## Finding the strain along [0001] under uniaxial stress at which Mg2Cd3Te5 (R3m) reaches a target mean nearest-neighbour distance

Which strain along [0001] under uniaxial stress gives Mg2Cd3Te5 (R3m) a mean nearest-neighbour distance of 2.7883 Å? We accept results within 0.0010 Å. The calculations use VASP 6.6.1 with PBEsol. Only a fixed set of settings can be used. These are -2, -1, 0, +1 and +2 %.

The first run, at 0 %, gives 2.7975 Å.

So far the result is too high. Because stretching a crystal usually moves its atoms apart, the next setting is −2 %. It gives 2.7843 Å.

Fit a straight line to the last two points. It predicts the target at about −1.4 %. So we try −1 %, which gives 2.7908 Å.

There is no setting between −2 % and −1 %. The target, 2.7883 Å, falls between their results, but neither is close enough. The best we can do is −1 %, which gives 2.7908 Å. If the value changed linearly between the two, it would reach the target at about −1.4 %.